This search looks for the strain along [001] under uniaxial stress at which the uniaxial stress of Y2Sc2AlIn3N8 (P2) comes to -4.2 GPa, within 0.4 GPa, using PBE in the unnamed plane-wave code. We can run calculations only at -1.5, -0.75, +0.75 and +1.5 %.

A first run at -0.75 % returns -2.1 GPa. Because more stretching needs more tensile stress, a result that is too high points to -1.5 % as the next setting. That run gives -4.3 GPa. The target of -4.2 GPa is met within the tolerance, so no further run is needed.